## Finding the biaxial strain in the (0001) plane that gives AlBN2 (P3m1) a target mean nearest-neighbour distance

The question addressed here is what biaxial strain in the (0001) plane gives AlBN2 (P3m1) a mean nearest-neighbour distance of 1.644 Å, to within 0.002 Å. Each step is a calculation with PBE, carried out in GPAW 26.7.0. The available settings are limited to -4.5, -3, -1.5 and 0 %.

At -3 %, the starting point, the result is 1.633 Å. It is known that stretching a crystal usually moves its atoms apart. As the value at this point was too low, 0 % was chosen next and returned 1.650 Å. Drawing a straight line through the last two results puts the target near -1.1 %. At -1.5 %, the nearest setting available, the value is 1.641 Å. Neither -1.5 % nor 0 % gives a result within the tolerance, although 1.644 Å lies between them. Of the two, -1.5 % is nearer, with 1.641 Å. A linear estimate between the two results puts the target at about -1.0 %.

The table below lists every run described above, in the order in which they were carried out.

| strain (%) | mean nearest-neighbour distance (Å) |
|---|---|
| -3 | 1.633 |
| 0 | 1.650 |
| -1.5 | 1.641 |